Minimum direct gap of MgZnO2 (P4mm) as a function of strain along [001] under uniaxial stress

The minimum direct gap of MgZnO2 (P4mm) was to be brought to 3.704 eV, within 0.009 eV, by choice of the strain along [001] under uniaxial stress. The runs used r2SCAN in VASP 6.6.1. These calculations used structures relaxed previously with PBEsol. The set of settings was fixed in advance at -1.5, -0.75, 0, +0.75 and +1.5 %, so runs could be made at these values only.

The search began at 0 %, which gave 3.665 eV. Too low so far. One run alone could not show the direction, and a second was made at -1.5 %, with 3.752 eV. From the last two runs, a linear estimate pointed to about -0.67 %. At -0.75 %, the nearest setting available, the result was 3.709 eV. This was close enough to 3.704 eV, and the search was closed after three runs.